**Matching a target product of resistivity and mean free path among crystals that contain palladium**

Among 11 crystals that contain palladium, we look for one with a product of resistivity and mean free path of 8.637 ×10⁻¹⁶ Ω m², within 0.300 ×10⁻¹⁶ Ω m², calculating each candidate separately with PBE in VASP 6.6.1. The table lists the volume per atom of each candidate, taken from earlier calculations.

\begin{tabular}{lr}
\hline
candidate & volume per atom (Å³) \\
\hline
Fe2PdPt (I4/mmm) & 13.92 \\
TaPd (P4/nmm) & 16.71 \\
Hf2Pd (I4/mmm) & 19.51 \\
PdSb (NiAs type) & 21.13 \\
Pd3Ir (Cu3Au type) & 14.99 \\
LiPd2Sb (Heusler) & 16.15 \\
PdIr3 (Cu3Au type) & 14.67 \\
PdIr (P4/mmm) & 14.80 \\
Ni3Pd (Pmmm) & 12.11 \\
AgPd (P4/mmm) & 16.45 \\
NiPd (P4/nmm) & 13.21 \\
\hline
\end{tabular}

The choice here is guided by earlier results for crystals that contain palladium: a larger volume per atom mostly comes with a larger product of resistivity and mean free path.

For TaPd, the first candidate, the calculated product of resistivity and mean free path is 11.857 ×10⁻¹⁶ Ω m². Too high. A smaller volume per atom should help, so Fe2PdPt (13.92 Å³) comes next and yields 8.508 ×10⁻¹⁶ Ω m². This crystal meets the target within the tolerance, which ends the search after two runs.